The question here is which of 8 crystals of space group I-42m that contain selenium has a density of states near the Fermi level of 0.381 states/eV per atom, within 0.010 states/eV per atom, where the density of states near the Fermi level is calculated with r2SCAN in VASP 6.6.1 one candidate at a time. The following table lists the mean atomic mass of all candidates, which is already available.

| candidate | mean atomic mass (u) |
|---|---|
| Au3AsSe4 | 122.7 |
| GaCu2AgSe4 | 77.6 |
| ZnCu2PbSe4 | 89.4 |
| CoCu2GeSe4 | 71.8 |
| CoCu2SnSe4 | 77.6 |
| Cu3AsSe4 | 72.7 |
| MnCu2SnSe4 | 77.1 |
| CoCu2PbSe4 | 88.6 |

Earlier results for crystals of space group I-42m that contain selenium show that those with a higher mean atomic mass mostly have a higher density of states near the Fermi level, and this guides which candidate to try next.

The search begins with ZnCu2PbSe4, at 0.276 states/eV per atom.

Below target. A candidate with a higher mean atomic mass is taken: Au3AsSe4, mean atomic mass = 122.7 u, giving 0.375 states/eV per atom.

This crystal meets the tolerance, and the search closes after two runs.